We want the pressure at which V2O5 (I4/mmm) has a lattice parameter c of 8.3365 Å, to within 0.0400 Å. The runs below use SevenNet-0 in SevenNet 0.13.0. Only the settings 0, 4, 8, 12 and 16 GPa can be used here, so any value in between has to be judged from these runs.

We start at 8 GPa. This gives 8.4668 Å.

At this point the result is too high. It is known that pressure usually shortens the lattice parameters. Following that, the next run uses 16 GPa, and the value there is 8.0143 Å.

Fitting a straight line to the last two runs gives about 10.3 GPa. The nearest available setting, 12 GPa, yields 8.2458 Å.

This search finds no acceptable setting. The results for the adjacent settings 8 GPa and 12 GPa lie on either side of 8.3365 Å, and both fall outside the tolerance. 12 GPa is closer, with 8.2458 Å. By linear interpolation, the target corresponds to roughly 10.4 GPa.